Which of these 14 crystals that contain lead reaches a maximum zone-centre phonon frequency without LO shift of 675 cm⁻¹, to within 30 cm⁻¹? Candidates were calculated one by one, SevenNet-l3i5 in SevenNet. For reference, here is the mean nearest-neighbour distance of every candidate, taken from earlier calculations:

| candidate | structure | mean nearest-neighbour distance (Å) |
|---|---|---|
| GePbH2O4 | I-42d | 1.471 |
| Zr3Hf3AlPb | R-3 | 2.848 |
| Au2PbSbP | Amm2 | 2.539 |
| IrPb | P6/mmm | 2.857 |
| ZrTiPb2O6 | P4/mcc | 2.145 |
| LiRePb2O6 | Fm-3m | 2.112 |
| TaAlPb2O6 | Pmm2 | 2.108 |
| ZrTi2Pb3O9 | P-3m1 | 2.109 |
| CaPb2O5 | C2/c | 2.129 |
| Ge9Pb | Imm2 | 2.519 |
| VPb2O4 | I4/mmm | 2.159 |
| SiGe3Pb2 | P3m1 | 2.612 |
| AlPb2BiO6 | Fm-3m | 2.133 |
| NiCu2Pb | Heusler | 2.689 |

In crystals that contain lead, the mean nearest-neighbour distance and maximum zone-centre phonon frequency without LO shift have mostly moved in opposite directions in earlier results: a larger mean nearest-neighbour distance, a lower maximum zone-centre phonon frequency without LO shift. That is used to pick the next candidate.

First candidate: IrPb, with a maximum zone-centre phonon frequency without LO shift of 142 cm⁻¹.

Too low. Moving to a smaller mean nearest-neighbour distance, I ran VPb2O4 (mean nearest-neighbour distance 2.159 Å) and got 509 cm⁻¹.

The result is too low. TaAlPb2O6, whose mean nearest-neighbour distance is 2.108 Å and so smaller, gives 703 cm⁻¹.

That is close enough to 675 cm⁻¹ to be within the tolerance, so this crystal is the one sought.